Searching crystals of space group R3c for a wanted volume per atom

This search goes through 12 crystals of space group R3c to find a volume per atom of 9.538 Å³, within 0.080 Å³. We calculate the volume per atom with LDA in Quantum ESPRESSO 7.5 for one crystal at a time. Each candidate comes with a known mean atomic mass, as listed below:

| candidate | mean atomic mass (u) |
|---|---|
| AlGaO3 | 29 |
| NaNbO3 | 33 |
| GaInO3 | 47 |
| TiRuO3 | 39 |
| MgHfO3 | 50 |
| NaTaO3 | 50 |
| LiNbO3 | 30 |
| NaBiO3 | 56 |
| ScAlO3 | 24 |
| MgTiO3 | 24 |
| NaSbO3 | 39 |
| TiIrO3 | 58 |

Earlier results for crystals of space group R3c guide the search. In these crystals, the volume per atom is mostly larger when the mean atomic mass is higher.

For LiNbO3, the first candidate, the calculated volume per atom is 10.162 Å³. A lower mean atomic mass should bring the value down, so we try ScAlO3 (24 u) and find 9.488 Å³. This value meets the target of 9.538 Å³, so the search has found its crystal.